Among 10 crystals of space group I4/mmm, we look for one with a minimum direct gap of 1.6 eV ± 0.1 eV. Candidates are calculated one by one with LDA in GPAW. All calculations use structures relaxed earlier with PBEsol. Already known for every candidate is its mean atomic mass:

```
candidate   mean atomic mass (u)
Ba2MgI2Cl4                    77
Na2PtH4                       35
Mg2ZnO3                       27
Sc2InN3                       41
BaO2                          56
Pb3Te2S                      151
Bi2SO2                        96
Rb2HgO2                       81
K2MgF4                        25
Ca4Bi2O                       85
```

Earlier results for crystals of space group I4/mmm show that those with a higher mean atomic mass mostly have a smaller minimum direct gap. This guides the choice.

1. First candidate: BaO2, with 2.0 eV.
2. The value exceeds the target, so the choice moves to a higher mean atomic mass. Ba2MgI2Cl4 (77 u) gives 3.4 eV.
3. Here the rule of thumb fails: Ba2MgI2Cl4 moved the result away from the target. Mean atomic mass is not the whole story. The search goes on. To lower the result, the next crystal has a higher mean atomic mass: Bi2SO2, 96 u, giving 1.6 eV.

This crystal meets the target 1.6 eV, and the search ends.